The question considered here is which strain along [0001] under uniaxial stress brings the volume per atom of AlCu (WC type) to 13.64 Å³, to within 0.01 Å³. It is answered by calculations in the unnamed plane-wave code with PBE. Runs were possible at -2.25, -1.5, -0.75 and 0 % only, and the discussion below is confined to these settings.

The search begins at -0.75 %, where the result is 13.69 Å³. At -2.25 %, the calculation gives 13.61 Å³. This setting was selected because the preceding value was too high and because stretching a crystal usually gives it more volume. From the last two runs, a linear estimate gives about -1.69 %. Of the available settings, -1.5 % lies closest, and it yields 13.65 Å³. With this result, the target of 13.64 Å³ is met within the tolerance, and the search concludes after three runs.